Which biaxial strain in its plane gives GeSnSe2 (single layer) a band gap of 1.038 eV, within 0.020 eV? We address this with revTPSS calculations in VASP 6.6.1. The geometries come from an earlier relaxation with PBEsol. Calculations are available only at 0, +1, +2 and +4 %.

We begin with 0 %, which gives 0.914 eV. At the edge of the available range, the first setting gives a value below the target. The search is thus restricted to one side. Setting +2 % is tried next and yields 1.178 eV. A linear estimate places the target near +0.9 %. The closest available setting is +1 %. The run gives 1.050 eV. The target, 1.038 eV, is thus met within the tolerance. In total the search took three runs.